In this example we had 14 crystals of space group P-3m1 that contain tantalum and wanted to find one with a volume per atom of 19.66 Å³, within 0.20 Å³. We calculated the volume per atom with PBEsol in VASP, one candidate at a time.

For every candidate, the mean atomic mass was known in advance. It is given in the table below.

| candidate | mean atomic mass (u) |
|---|---|
| Ta7CrN8 | 89.4 |
| HfTa | 179.7 |
| TiTaAlC | 67.0 |
| Ta2WC3 | 97.0 |
| Ba3Ta2ZnO9 | 65.6 |
| ZrTa2C3 | 81.5 |
| ZrTaAlC | 77.8 |
| HfTa2SiC2 | 98.7 |
| TaNb2C3 | 67.1 |
| TaV2N3 | 54.1 |
| HfTaAlC | 99.6 |
| TaRu9W2 | 121.5 |
| Zr2TaC2N | 66.9 |
| TiTaNbC3 | 59.6 |

From earlier results we knew that, for crystals of space group P-3m1 that contain tantalum, the volume per atom mostly rose with the mean atomic mass. So when we needed a larger volume per atom, we looked at candidates with a higher mean atomic mass.

We started with Zr2TaC2N. Its volume per atom was 11.80 Å³. The result was below the target. We therefore picked HfTa, with a higher mean atomic mass of 179.7 u, and got 19.60 Å³. This was the crystal we had been looking for, so the search stopped here.